We search 12 crystals of space group I4/mmm for a Debye temperature of 156 K, within 20 K, with one PET-OMAD-S calculation in UPET per candidate.

From earlier calculations, the candidates have the following mean nearest-neighbour distances.

\begin{tabular}{lr}
\hline
candidate & mean nearest-neighbour distance (Å) \\
\hline
Au3Pt5 & 2.7955 \\
CrRe2MoO12 & 1.8352 \\
HfH2 & 2.0305 \\
Al4Pt & 2.7352 \\
TaAs2 & 2.7360 \\
Hg5Te4Se & 2.8985 \\
Sr2ZnN2 & 2.0979 \\
Si & 2.3385 \\
V2Ga & 2.5526 \\
Ti2VC3 & 2.0849 \\
HfTi2CN2 & 2.1070 \\
LiNi2P2 & 2.3188 \\
\hline
\end{tabular}

Since earlier results for crystals of space group I4/mmm show that a larger mean nearest-neighbour distance mostly goes with a lower Debye temperature, the choice follows this trend.

The search begins with Au3Pt5, with a Debye temperature of 186 K.

The value exceeds the target, so Hg5Te4Se, with a larger mean nearest-neighbour distance of 2.8985 Å, comes next and gives 144 K.

This is the crystal sought, and the search ends.